## Search over pressure for a specified mean nearest-neighbour distance of Sb (Pm-3m)

Target for this series: a mean nearest-neighbour distance of 3.072 Å for Sb (Pm-3m), within 0.001 Å, by adjusting the pressure. Calculations are done with PET-MAD-S 1.6 in UPET 0.3.1. The accessible settings are limited to 0, 0.5, 1 and 1.5 GPa, and the answer is therefore confined to these values.

The initial run at 1 GPa returned 3.063 Å. Since the value so far is too low and pressure usually brings the atoms closer together, the search continued with 0.5 GPa. This run gave 3.072 Å. This result falls within the accepted tolerance around the target of 3.072 Å. No further setting was tested.